At what strain along [100] under uniaxial stress does the mean nearest-neighbour distance of Cd3TeSe2 (Cmc2_1) reach 2.626 Å, within 0.001 Å? Calculations with PET-OMAD-S+D3(BJ) in UPET 0.3.1 were used to find out. Calculations are available only at the following settings: -3.6, -2.4, -1.2 and 0 %.

A first calculation at 0 % yields 2.636 Å. The value so far is too high. Since stretching a crystal usually moves its atoms apart, the next setting to try is -1.2 %, which gives 2.632 Å. That moved toward the target without reaching it. Going further, to -3.6 %, gives 2.625 Å. The search is finished: the result lies within the tolerance, reached in three runs. By interpolation between the runs, the value would equal 2.626 Å at roughly -3.26 %.